Among 15 crystals that contain sulfur, I searched for one with a density of 3.8 g/cm³, within 0.1 g/cm³. The calculations used PBEsol in VASP 6.6.1, one candidate per run.

Below is the mean atomic mass of each candidate, known before the search.

| candidate | structure | mean atomic mass (u) |
|---|---|---|
| InAuS2 | R-3m | 93.98 |
| PdPt3S4 | Fmmm | 102.49 |
| Zn3Te2S | I4/mmm | 80.57 |
| Al2NiS4 | C2/m | 34.41 |
| MgHg3Se2S2 | Cm | 106.02 |
| Zn3Cd3Te4S2 | Pm | 92.32 |
| CuAsS2 | P3m1 | 50.65 |
| CaZrHg2S4 | Pc | 82.59 |
| Cd3PbS4 | R3m | 84.08 |
| Mg2CdSnS4 | P4/mmm | 51.00 |
| K2Y2SO3 | Pm | 42.01 |
| Mg5TeSe2S2 | R3m | 47.12 |
| MgPb3Se2S2 | Cm | 108.50 |
| AlCuSO | R3m | 34.65 |
| MgCd5Se3S3 | Pm | 76.62 |

The choice was guided by earlier results for crystals that contain sulfur. In those, a higher mean atomic mass mostly came with a higher density.

1. I started with MgPb3Se2S2, which gives 7.2 g/cm³.
2. That is too high. So the next candidate has a lower mean atomic mass: Mg2CdSnS4, at 51.00 u. It gives 4.3 g/cm³.
3. The linear estimate from the last two results points to a mean atomic mass near 41.09 u. The closest remaining candidate is K2Y2SO3, with 42.01 u. Its result is 3.8 g/cm³.

That settles it, after three runs in total.